Here the task is to find, among 13 crystals that contain iodine, a crystal with a refractive index of 2.47, within 0.04. The refractive index is calculated in VASP 6.6.1 with PBE+D3(BJ), candidate by candidate. The table below lists the minimum direct gap of each candidate, taken from calculations made earlier.

| candidate | structure | minimum direct gap (eV) |
|---|---|---|
| AsI3 | P-31m | 1.98 |
| MgHgI4 | P-4m2 | 1.75 |
| BiI3 | C2/m | 2.32 |
| MgCdI2Br2 | Pmm2 | 2.40 |
| MgI2 | P6_3mc | 3.77 |
| SnPb3I8 | P2/m | 2.00 |
| Li2ICl | P4mm | 4.74 |
| Sb2IBrO2 | P4mm | 1.64 |
| BaI2 | CdI2 type | 3.91 |
| CdI2 | P6_3mc | 2.30 |
| SbAsI3Cl3 | P3 | 2.46 |
| LuIO | P4/nmm | 3.48 |
| PbI2 | CdI2 type | 2.18 |

For crystals that contain iodine, previous results indicate that the refractive index is mostly lower where the minimum direct gap is larger. The search uses this to select candidates.

The calculation for the first candidate, SbAsI3Cl3, yields 2.32.

The value falls short of the target, so the search moves to a smaller minimum direct gap, taking SnPb3I8 (2.00 eV). Its result is 2.48.

The value matches 2.47 within the tolerance, so this is the crystal sought.